For K2Li3GaO4 (P2_1/c), the biaxial strain in the (001) plane giving a band gap of 5.04 eV within 0.01 eV is sought through HSE06@PBE calculations in GPAW. Geometry relaxation had been carried out with PBE before these calculations. We considered exclusively the values -1.6, -0.8, 0, +0.8 and +1.6 %.

We start at 0 % and obtain 5.10 eV. The value exceeds the target. Since a single run gives no direction, we try −0.8 % next, obtaining 5.16 eV. Linear estimation from the last two points suggests about +0.80 %, so +0.8 % is run next, yielding 5.03 eV. This lies within the tolerance of the target, so the search ends after three runs.